## Screening of crystals of space group P-4m2 that contain copper for a chosen Debye temperature

The task was to identify, among 9 crystals of space group P-4m2 that contain copper, a crystal with a Debye temperature of 287.61 K ± 10.00 K. I calculated candidates one by one using MACE-MPA-0 in MACE. I list the candidates with their mean atomic mass, which was available before the search.

```
candidate      mean atomic mass (u)
Fe2Co2Ni7Cu                      59
Cs2K3CuTeO2                      67
Mg2Co3Cu3C2                      44
MgCd3Cu8                         72
Ga3CuAs2Se2                      73
Co4Ni3Cu                         59
Ti2MnAl2FeCu2                    48
Ga3CuP2Te2                       74
TlCuS2                           83
```

Earlier results for crystals of space group P-4m2 that contain copper show that those with a higher mean atomic mass mostly have a lower Debye temperature. I use this to guide the choice.

I began with TlCuS2, whose Debye temperature I calculated as 200.43 K. The result is below the target. Next came Ga3CuP2Te2, with a lower mean atomic mass of 74 u, which gave 272.93 K. A straight line through the last two results puts the target at a mean atomic mass of about 72 u. Of the remaining candidates, MgCd3Cu8 comes nearest (72 u), and it gave 284.11 K. That matches the target of 287.61 K within the tolerance, so this is the crystal I was after.